## Identifying a crystal with a given entropy at 298 K among crystals that contain strontium

We search 9 crystals that contain strontium for one with an entropy at 298 K of 35.6 J/(K·mol of atoms) to within 0.7 J/(K·mol of atoms). Candidates are calculated one after another using PET-OMAD-S in UPET.

Earlier calculations provide the volume per atom for every candidate. These values are collected below.

| candidate | structure | volume per atom (Å³) |
|---|---|---|
| Sr3SnO | Pm-3m | 26.4 |
| Sr3PbO | Pm-3m | 26.8 |
| BaSrMo2O8 | I-4 | 15.4 |
| SrSe | rock salt | 29.8 |
| BaSrMg4Sb4 | C2/m | 30.6 |
| SrAl2 | cubic Laves | 22.9 |
| SrWS4 | I4_1/a | 25.1 |
| Sr2CuO3 | Immm | 14.2 |
| SrAl2H2 | P-3m1 | 16.0 |

For crystals that contain strontium, earlier results indicate that the entropy at 298 K is mostly higher when the volume per atom is larger. The search makes use of this.

A first calculation for SrAl2 yields 33.2 J/(K·mol of atoms). With the result below the target, we continue with SrWS4, whose volume per atom is larger at 25.1 Å³. It gives 35.6 J/(K·mol of atoms). This crystal matches the target of 35.6 J/(K·mol of atoms) within the tolerance and is the one that was looked for.